So here's the problem: of 14 crystals of space group Pm, which one has a volume per atom of 13.448 Å³, to within 0.700 Å³? We'll compute the volume per atom one candidate at a time, with PBEsol in Quantum ESPRESSO 7.5. The mean atomic mass of every candidate is known in advance, so here it is.

| candidate | mean atomic mass (u) |
|---|---|
| MgZn3O4 | 35.56 |
| HfGe2N4 | 54.25 |
| AlAuRu3B7 | 50.24 |
| Al3InP4 | 39.96 |
| Cd3HgSe4 | 106.71 |
| ZrHf2TiO8 | 52.01 |
| AlGa3O6 | 33.21 |
| B2AsP | 31.88 |
| HfTi3Si2Ge2 | 65.44 |
| Ti2Ni2Si3Ge | 46.25 |
| AlIn5As5P | 83.89 |
| Al2Ga2SbN3 | 44.65 |
| NbVSb2O10 | 39.10 |
| Hg4Te2SeS | 146.07 |

The choice is guided by earlier results for crystals of space group Pm, in which a higher mean atomic mass mostly came with a larger volume per atom. Let's begin with B2AsP. Its volume per atom is 12.579 Å³. We're under the target, so the next candidate should have a higher mean atomic mass. MgZn3O4 has 35.56 u, and it comes out at 11.810 Å³. The rule of thumb doesn't hold for MgZn3O4: the result got further from the target, so other things matter besides the mean atomic mass. We're under the target, so the next candidate should have a higher mean atomic mass. Ti2Ni2Si3Ge has 46.25 u, and it comes out at 13.566 Å³. That is within the tolerance, so this crystal is the one we were looking for, found after three runs.